Goal: an effective hole mass of 0.532 mₑ, within 0.080 mₑ, among 12 crystals of four elements. Method: vdW-DF in SIESTA 5.4.2, applied to one candidate after another. Before these calculations, all structures had been relaxed with PBE. Earlier calculations give the minimum direct gap of each candidate. The table lists these values.

```
candidate    structure  minimum direct gap (eV)
Y3Sc2AlN6         P2/m                    0.368
Zn3Ge3P4Cl4       Imm2                    0.430
SnPb4SeS4         I4mm                    0.547
LiTa2HO6            R3                    3.657
CuAgHgI4          P222                    0.791
MgCdGe2O6           R3                    2.440
LiTa2AgO6         Cmmm                    1.696
YSc2AlN4        I4/mmm                    0.497
Y4MgZnSe8        F-43m                    0.859
Sr2ZrPbO6         Amm2                    1.014
ZrSn2Pb3O9        Pmm2                    1.680
YSc2InN4         I-4m2                    0.887
```

For crystals of four elements, minimum direct gap and effective hole mass tend to rise together. A larger minimum direct gap mostly means a larger effective hole mass. This trend steers the search.

1. We calculate MgCdGe2O6 first. Its effective hole mass is 2.408 mₑ.
2. Too high. The next choice is Zn3Ge3P4Cl4, whose minimum direct gap is smaller, at 0.430 eV. Its result is 0.537 mₑ.

The target was 0.532 mₑ. This crystal meets it, so the search stops here.